Setting the minimum optical phonon frequency of Ir (hcp) by varying the biaxial strain in the (11-20) plane

The aim of this part is to find the biaxial strain in the (11-20) plane at which the minimum optical phonon frequency of Ir (hcp) reaches 103.32 cm⁻¹, to within 0.80 cm⁻¹, using optB88-vdW calculations in SIESTA. Only the settings 0, +1.2, +2.4 and +3.6 % were available for the runs.

The search begins at 0 %, where the result is 106.50 cm⁻¹. Run one used an end setting and came out too high. That leaves settings on one side only. Next is +1.2 %, which gives 103.46 cm⁻¹. That is within the tolerance, so this run concluded the search.